**Screening crystals that contain lead for a target minimum direct gap**

Candidates: 13 crystals that contain lead. Target minimum direct gap 2.869 eV ± 0.100 eV. One calculation per candidate, r2SCAN+rVV10, the unnamed code. Listed below: candidates and mean atomic mass (known beforehand).

| candidate | structure | mean atomic mass (u) |
|---|---|---|
| PbO | P6_3mc | 111.6 |
| PbBr2 | R-3m | 122.3 |
| HgSnPb4Se6 | P-3m1 | 135.2 |
| ScPbPI2 | P-6m2 | 107.4 |
| CaZr2PbO6 | Cmmm | 52.6 |
| Si3PbC4 | P3m1 | 42.4 |
| BaZr2PbO6 | Pmm2 | 62.3 |
| PbZrO3 | cubic perovskite | 69.3 |
| ZnPbTe2 | P6_3mc | 131.9 |
| TaPb2BiO6 | Amm2 | 90.0 |
| PbSb4Te7 | P-3m1 | 132.3 |
| WPbO4 | I4_1/a | 75.8 |
| Pb3SeS2 | Immm | 127.4 |

Previous results for crystals that contain lead: higher mean atomic mass, mostly smaller minimum direct gap. Used to order the candidates.

Began with Pb3SeS2, which gives 0.558 eV.

To bring the result up, PbZrO3 is calculated next, with a lower mean atomic mass of 69.3 u. It gives 2.845 eV.

This is the crystal sought. Search closed.